## Tuning the transverse strain of ZrO2 (Pca2_1) by strain along [100] under uniaxial stress

The aim of this search is to find the strain along [100] under uniaxial stress at which the transverse strain of ZrO2 (Pca2_1) reaches -0.51 %, within 0.06 %. Each setting is checked by a calculation with r2SCAN in VASP. Calculations are limited to a fixed set of settings, namely -2.4, -1.2, +1.2 and +2.4 %.

The initial run is made at -2.4 % and returns 0.62 %. The value obtained so far is too high. Because a crystal that is stretched in one direction usually shrinks across it, the search moves to +1.2 %, which gives -0.27 %. Following a straight line through the previous two runs, the target should lie near +2.2 %. The nearest setting that can be used is +2.4 %, and it yields -0.50 %. With this, the target of -0.51 % is met within the tolerance, and no further runs are needed.

Taken together, the runs described in this section are summarised below in the order in which they were made.

```
strain (%)  transverse strain (%)
-2.4                         0.62
1.2                         -0.27
2.4                         -0.50
```